**Searching crystals of four elements for a chosen mean nearest-neighbour distance**

We have 12 crystals of four elements and want one with a mean nearest-neighbour distance of 2.80 Å, give or take 0.03 Å. Each candidate gets its own LDA calculation in CP2K. The search can draw on the mean atomic mass, known for all candidates and listed below.

```json
[
  {"candidate": "AlGaIn2N4", "structure": "Pmm2", "mean atomic mass (u)": 47.8},
  {"candidate": "CdPb2SeS2", "structure": "P3m1", "mean atomic mass (u)": 111.7},
  {"candidate": "Si2Ge3Pb2C", "structure": "Cmm2", "mean atomic mass (u)": 87.6},
  {"candidate": "Ga3InSb3As", "structure": "P3m1", "mean atomic mass (u)": 95.5},
  {"candidate": "Cu3AsSe3S", "structure": "R3m", "mean atomic mass (u)": 66.8},
  {"candidate": "YSc4AlN6", "structure": "Cm", "mean atomic mass (u)": 31.6},
  {"candidate": "In4SbAs2P", "structure": "P-42m", "mean atomic mass (u)": 95.2},
  {"candidate": "KNa2CuO2", "structure": "I4mm", "mean atomic mass (u)": 30.1},
  {"candidate": "ScGaIn2O6", "structure": "R3", "mean atomic mass (u)": 44.0},
  {"candidate": "NiCu2Ag3Sn2", "structure": "R3m", "mean atomic mass (u)": 93.4},
  {"candidate": "K2CaC2O6", "structure": "R-3m", "mean atomic mass (u)": 21.7},
  {"candidate": "Zn5CdS3O3", "structure": "P3m1", "mean atomic mass (u)": 48.6}
]
```

For crystals of four elements, earlier results link the two properties: where the mean atomic mass is higher, the mean nearest-neighbour distance is mostly larger too. That pattern steers the search. The search starts with Cu3AsSe3S. Its mean nearest-neighbour distance is 2.29 Å. Since the value lies below the target, we choose Ga3InSb3As for its higher mean atomic mass, 95.5 u. Its result is 2.59 Å. The result falls short. The next candidate, CdPb2SeS2, has a higher mean atomic mass of 111.7 u and yields 2.82 Å. The result meets the target of 2.80 Å, so this crystal is the answer.